Calculations with PBE+D3(BJ) in VASP 6.6.1 are used to find the pressure at which the density of NbPtTe2Se2 (P2/m) equals 8.450 g/cm³ to within 0.020 g/cm³. Within this work, runs are possible at 0, 0.5, 1 and 2 GPa and at no other settings.

With 0 GPa as the first setting, the result is 8.104 g/cm³. It is known that pressure raises the density. With the present value too low, the next run therefore uses 1 GPa, which yields 8.293 g/cm³. Linear estimation from the last two runs gives about 1.83 GPa. Of the available settings, 2 GPa lies nearest, and it yields 8.452 g/cm³. Since this result is close enough to the target of 8.450 g/cm³, the search ends.